We want to find the thickness of a film with (10-10) faces that brings the mean nearest-neighbour distance of AlAs (wurtzite) to 2.4410 Å, give or take 0.0020 Å, using PET-OMat-S in UPET 0.3.1. Runs can be done at 3.4, 6.9, 10.3 and 13.8 Å, but not at any setting in between or beyond.

The first run, at 13.8 Å, gives 2.4516 Å. The value from the first run, taken at one end of the settings, is too high. Settings on one side are all that is left to try. Next comes 6.9 Å, giving 2.4220 Å. Since the results at 6.9 Å and 13.8 Å bracket the target, we try 10.3 Å, which lies between them, and get 2.4421 Å. That is close enough to the target of 2.4410 Å, so the search ends after three runs.